Calculations with PBEsol in Quantum ESPRESSO 7.5 are used to find the pressure that brings the c-axis phonon-limited electron mobility at 300 K of GaN (wurtzite) to 1328 cm²/(V s), within 10 cm²/(V s). The mobility also draws on other calculations: HSE06 bands from VASP, and GGA electron–phonon couplings from Quantum ESPRESSO. Calculations can be done at 0, 1.5, 3, 4.5 and 6 GPa and at no other setting.

The first run, at 0 GPa, gives 1492 cm²/(V s). A value that is too high at the outermost setting leaves a single direction open. The search therefore continues with 3 GPa and obtains 1385 cm²/(V s). A linear estimate from the last two runs puts the target at about 4.6 GPa. The nearest available setting, 4.5 GPa, gives 1328 cm²/(V s). This agrees with 1328 cm²/(V s) to within the tolerance, and the search is complete.